At which strain along [0001] under uniaxial stress does the volume per atom of SiC (P6_3mc) come to 10.238 Å³, within 0.020 Å³? I answered this with r2SCAN+D3(BJ) calculations in the unnamed code. Runs can be done at -4.5, -3, -1.5 and 0 % and at no other setting.

I started at -3 %, which gave 9.983 Å³.
The current value is too low. Stretching a crystal usually gives it more volume, so I chose -1.5 % as the next setting. It gave 10.106 Å³.
A straight line through the last two runs reaches the target at about +0.1 %. The nearest setting available is 0 %, and it gave 10.233 Å³.
Since this lies within the tolerance, no further runs were needed. The search took three runs in total.